The question is which of 10 films with (0001) faces reaches a band gap of 2.6 eV, give or take 0.2 eV. Each candidate gets its own r2SCAN+rVV10 calculation in the unnamed code. The table below collects the mean nearest-neighbour distance of the candidates, as found in earlier calculations.

| candidate | crystal structure | film | mean nearest-neighbour distance (Å) |
|---|---|---|---|
| Cu3Ge(0001) | P6_3/mmc | 12.5 Å | 2.5508 |
| LiNbO3(0001) | R-3 | 4.7 Å | 1.8939 |
| MgNiO3(0001) | R-3 | 18.0 Å | 1.8767 |
| MgTiO3(0001) | R-3 | 13.9 Å | 1.8895 |
| Y2O3(0001) | R-3c | 5.1 Å | 2.1036 |
| Al4CoIr2(0001) | R-3m | 13.3 Å | 2.4812 |
| Co3Si(0001) | P6_3/mmc | 5.9 Å | 2.3765 |
| ScInO3(0001) | R-3 | 18.9 Å | 2.0632 |
| HfNi3(0001) | R-3m | 6.3 Å | 2.5539 |
| ZrFe6Ge4(0001) | R-3m | 19.7 Å | 2.5261 |

So to pick the next candidate, we lean on what earlier results show for films with (0001) faces: those with a larger mean nearest-neighbour distance mostly have a smaller band gap.

The first candidate is ZrFe6Ge4(0001), which gives 0.0 eV. This is too low. A crystal with a smaller mean nearest-neighbour distance is next. This is Y2O3(0001), with a mean nearest-neighbour distance of 2.1036 Å. It gives 2.6 eV. This crystal fits, and the search ends after two runs.